Which thickness of a film with (010) faces gives CdSiN2 (Pna2_1) the wanted band gap

The goal is to find the thickness of a film with (010) faces at which the band gap of CdSiN2 (Pna2_1) comes to 3.368 eV, give or take 0.006 eV. The tool for this is HISS, run in the unnamed plane-wave code. The geometries used here were relaxed in advance with HSE06. The calculations could be run only at 6.7, 10, 13.3 and 16.7 Å.

The search begins at 13.3 Å, which gives 3.318 eV. So far the value is too low. To learn which way to move, we also run at 10 Å. That gives 3.280 eV.

That step moved away from the target. The next run goes to the other side, at 16.7 Å. The result is 3.367 eV. The value falls within the tolerance. With three runs, the search is complete.